Finding the strain along [0001] under uniaxial stress at which BeO (wurtzite) reached a chosen volume per atom

The task was to find the strain along [0001] under uniaxial stress that brought the volume per atom of BeO (wurtzite) to 6.805 Å³, within 0.010 Å³. Each run was a PBEsol calculation done in Quantum ESPRESSO. We restricted ourselves to -3, -1.5, 0, +1.5 and +3 %, because no calculations could be carried out at any other setting.

As a starting point we chose -3 %. The result was 6.748 Å³. At this point the value was too low. We knew that stretching a crystal usually gives it more volume, so we chose 0 % as the next setting, on the side that this pointed to. It gave 6.880 Å³. A linear estimate from the last two runs put the target near -1.7 %. We used -1.5 %, the closest setting we could take, and obtained 6.812 Å³. That was close enough, and the search ended here.

The runs described so far are gathered in the following table, in the order in which they were done.

| strain (%) | volume per atom (Å³) |
|---|---|
| -3 | 6.748 |
| 0 | 6.880 |
| -1.5 | 6.812 |